Setting the lattice parameter b of Sb4Te3Se3 (P2/m) through the choice of share of Te replaced by S

The task is to find the share of Te replaced by S that puts the lattice parameter b of Sb4Te3Se3 (P2/m) at 4.1410 Å, with a tolerance of 0.0100 Å. We calculate with LDA, using CP2K. The available settings are 0, 33.3, 66.7 and 100 %. There are no runs at any other setting.

First run, at 33.3 %: 4.0770 Å. Too low, and one run alone gives no direction. At 66.7 % the result is 4.0047 Å. A straight line through the last two runs reaches the target at about 4 %. The nearest available setting is 0 %, which gives 4.1466 Å. Inside the tolerance. The search finishes after three runs.